The search covers 15 crystals of four elements. Its aim is a formation energy of −1.9533 eV/atom, within 0.1000 eV/atom. Each step is one calculation with PBE in VASP 6.6.1. Each candidate has a mean nearest-neighbour distance from earlier calculations. These values are collected in the table.

| candidate | structure | mean nearest-neighbour distance (Å) |
|---|---|---|
| HfTiGe2O8 | Cmmm | 1.95 |
| Ti6AlInC2 | P4/mmm | 2.27 |
| Al3Ga2As4P | R3m | 2.45 |
| TiGeSn2O8 | Cmm2 | 1.97 |
| K2NbSbO6 | Fm-3m | 2.17 |
| SrLi2HfGe2 | P-62m | 2.76 |
| Y2TaNbO8 | P2 | 1.99 |
| Y2InPdGe4 | P4/mmm | 2.99 |
| Cs4RbI3Br2 | P4/mmm | 3.88 |
| TaNbAs2O10 | P4mm | 1.74 |
| ZrHfRu3N5 | Imm2 | 2.11 |
| RuSnPb2O6 | Pmm2 | 2.11 |
| VMnB2O6 | R-3 | 1.52 |
| La2TaAlO7 | Cmmm | 2.13 |
| WMoSi2Ge2 | Cmm2 | 2.64 |

This search draws on earlier results for crystals of four elements. In those, the formation energy was mostly higher when the mean nearest-neighbour distance was larger. The next candidate is chosen accordingly. For VMnB2O6, the first candidate, the formation energy is −2.1799 eV/atom. The result falls short. Next comes TaNbAs2O10, with a larger mean nearest-neighbour distance of 1.74 Å. The calculation gives −1.9656 eV/atom. The crystal matches the target within the tolerance. No further candidates are needed.